GaN (wurtzite): finding the share of Ga replaced by Al for a given mean nearest-neighbour distance

Problem: at which share of Ga replaced by Al does the mean nearest-neighbour distance of GaN (wurtzite) reach 1.9006 Å, to within 0.0020 Å? This is answered by calculations with PBE in VASP. Calculations can only be run at the following settings: 0, 16.7, 50, 83.3 and 100 %.

At 16.7 % the result is 1.9399 Å. The value is above the target. With a single run the direction is unknown, so we try 83.3 %, which gives 1.9066 Å.

A straight line through the two latest results meets the target near 95 %, so the next run is at 100 %: 1.9016 Å. This falls within the tolerance, which ends the search.